My question here is simple: what thickness of a film with (11-20) faces brings the band gap of CdTe (wurtzite) to 1.814 eV, give or take 0.020 eV? To find out, I ran r2SCAN calculations in GPAW 26.7.0. I could only run the calculations at 6.9, 9.2, 11.5 and 13.8 Å, so the answer has to come from those settings.

At 11.5 Å, the result is 1.928 eV. The result is too high, and I do not yet know which way to turn. At 13.8 Å, I get 1.817 eV. That result lies within the tolerance, so two runs were all it took.